## Search over biaxial strain in the (100) plane for a target density in Sr2TiNbO6 (P4/mmm)

Using VASP with r2SCAN, we locate the biaxial strain in the (100) plane at which Sr2TiNbO6 (P4/mmm) reaches a density of 5.43 g/cm³ to within 0.01 g/cm³. The available settings are limited to 0, +0.8, +1.6 and +2.4 %.

A first run at +0.8 % gives a value of 5.37 g/cm³. The current value is too low. Since stretching a crystal usually lowers its density, the next run uses 0 % and gives 5.43 g/cm³. The search therefore ends after two runs, since the result falls within the tolerance.